Our question: which of 15 crystals that contain antimony has a minimum direct gap of 1.81 eV, within 0.06 eV? We calculate the minimum direct gap for one candidate at a time, with rev-vdW-DF2 in VASP 6.6.1. Before we start, here is the formation energy of each candidate, taken from earlier calculations.

| candidate | formation energy (eV/atom) |
|---|---|
| Bi3SbTe6 (R3m) | −0.2010 |
| InGe2SbS5 (P3m1) | −0.4376 |
| WSiSb2O8 (Pm) | −1.9617 |
| ScSbTeSe2 (P2/m) | −0.8384 |
| Mg2Sb2O5 (P-3m1) | −1.7573 |
| Sb2S3 (C2/m) | −0.3489 |
| GeBi2Sb2Te7 (P3m1) | −0.1636 |
| GaGe2SbS5 (P3m1) | −0.4200 |
| Sb2S3 (Pnma) | −0.3946 |
| ScGeSbS4 (R3m) | −0.9323 |
| LiSbO2 (P4mm) | −1.6583 |
| GeSnSb8S14 (P2/m) | −0.3720 |
| GeSb2Te4 (R3m) | −0.1114 |
| Sc2GeSb2Te7 (P-3m1) | −0.5619 |
| B2SbN3 (P-3m1) | −0.0012 |

For crystals that contain antimony, past results show a trend. When the formation energy is higher, the minimum direct gap is mostly smaller. We let this guide the search. We start with InGe2SbS5. The result is 0.70 eV. With the result below the target, the search moved to LiSbO2, whose formation energy is lower at −1.6583 eV/atom, and obtained 1.77 eV. That is our crystal. In total we made two runs.